We next determine the pressure that gives AlIr (CsCl type) a shear modulus of 110.15 GPa, within 0.90 GPa, through a series of PBEsol calculations in VASP. Runs are available at 0, 2.5, 5 and 10 GPa and at no other settings.

A first run at 2.5 GPa returns 105.02 GPa. The result is below the target, but from one run the direction to take is unclear. A run at 0 GPa gives 100.37 GPa. From a straight line through the last pair of results, the target should be reached near 5.3 GPa. The nearest setting available to us is 5 GPa, and it yields 109.61 GPa. This meets the target of 110.15 GPa within the tolerance, which concludes the search.